The question is which of 12 crystals of space group C2/m has a minimum direct gap of 1.8 eV, to within 0.1 eV. The minimum direct gap is calculated for one candidate at a time with PBE in CP2K 2026.2.

The mean nearest-neighbour distance of each candidate is known from earlier calculations:

```
candidate   mean nearest-neighbour distance (Å)
Sc4GeO8                                    1.99
Li5TaSe5                                   2.58
YGaO3                                      2.03
GaBiO3                                     2.06
Ca2SnPbO6                                  2.17
MgZn2Cd2O5                                 2.17
Sc3AlN4                                    2.18
SnPb5Se2S4                                 3.00
Si3Sn                                      2.42
NbCuO3                                     1.90
Sr2PtSO6                                   1.91
Hf3SiO8                                    1.92
```

Earlier results for crystals of space group C2/m show that those with a larger mean nearest-neighbour distance mostly have a smaller minimum direct gap, which guides the choice here.

The first candidate is Hf3SiO8, and its minimum direct gap comes out as 2.8 eV.

Since that is too high, Sc3AlN4 is run next for its larger mean nearest-neighbour distance (2.18 Å). It gives 1.4 eV.

The last two results, joined by a straight line, point to a mean nearest-neighbour distance of about 2.11 Å. Running GaBiO3 (2.06 Å), the nearest remaining, gives 1.7 eV.

That is the one. Three runs in all.